We look for a crystal with a bulk modulus of 76.3 GPa, allowing 1.0 GPa. There are 13 candidates, all crystals that contain gallium. The calculations use PBE in VASP, one candidate at a time.

Earlier calculations provide the mean nearest-neighbour distance. The table shows it for each candidate.

| candidate | structure | mean nearest-neighbour distance (Å) |
|---|---|---|
| Ga2CdTe4 | I-4 | 2.70 |
| Ga3InSb4 | Pm | 2.71 |
| Ga2InBSb4 | P3m1 | 2.57 |
| Ga2In2SbP3 | Cmm2 | 2.50 |
| Ga3BiAs2 | I-4m2 | 2.56 |
| AlGaIn2P4 | P-42m | 2.44 |
| Al2GaInSb4 | I-42m | 2.71 |
| Al2GaSbAs2 | P3m1 | 2.52 |
| Al2Ga2Sb3As | R3m | 2.62 |
| AlGa2N3 | I-4m2 | 1.94 |
| Al2Ga3InP6 | P3m1 | 2.39 |
| GaBSbAs | R3m | 2.25 |
| GaInS3 | R32 | 2.51 |

Earlier results for crystals that contain gallium help here. In these, the bulk modulus is mostly lower when the mean nearest-neighbour distance is larger.

1. Start with Ga3InSb4. The result is 42.1 GPa.
2. That is too low. So a crystal with a smaller mean nearest-neighbour distance is next: GaInS3, with 2.51 Å. It gives 76.4 GPa.

The result meets 76.3 GPa. This is the crystal we sought, found after two runs.